Which of these 12 crystals of space group C2/m that contain nitrogen has a maximum zone-centre phonon frequency without LO shift of 610 cm⁻¹, within 20 cm⁻¹? We find out by running PBEsol in VASP 6.6.1 on one candidate at a time.

From earlier calculations we already have the mean nearest-neighbour distance of each candidate, and we put them in a table.

| candidate | mean nearest-neighbour distance (Å) |
|---|---|
| ScAl3Ga2N6 | 2.0365 |
| Hf4CN3 | 2.2487 |
| HgSn2C3N6 | 1.4753 |
| Sc3In2N5 | 2.2349 |
| TaAlN2O | 1.9115 |
| YSc2In3N6 | 2.2622 |
| AlGaInN3 | 2.1059 |
| Sc2Ga2InN5 | 2.1583 |
| ZrTaN2 | 2.2070 |
| LaSc4InN6 | 2.1968 |
| YScN2 | 2.2973 |
| Mg2N2O7 | 1.4787 |

Earlier results for crystals of space group C2/m that contain nitrogen show that those with a larger mean nearest-neighbour distance mostly have a lower maximum zone-centre phonon frequency without LO shift. We use that to pick which candidate to try.

First up is HgSn2C3N6. It comes out at 2091 cm⁻¹. The result is above the target, so we go for a larger mean nearest-neighbour distance. With YScN2, at 2.2973 Å, we get 610 cm⁻¹. So this is the crystal we are looking for, and we stop after two runs.